Tuning the lattice parameter c of TaO2F (P4_2/mmc) by pressure

We searched for the pressure that brought the lattice parameter c of TaO2F (P4_2/mmc) to 7.702 Å, to within 0.003 Å, using PET-MAD-S 1.6 calculations in UPET. Only a fixed set of settings was available for the simulations: 0, 1.5, 3, 4.5 and 6 GPa.

The first run, at 4.5 GPa, gave 7.654 Å.

With the current value too low, the search drew on a basic fact: pressure usually shortens the lattice parameters. Following it, the next run was made at 1.5 GPa and gave 7.687 Å.

The last two runs, joined by a straight line, pointed to roughly 0.1 GPa. At 0 GPa, the closest setting on offer, the result was 7.703 Å.

The value was within the tolerance of the target, which ended the search after three runs.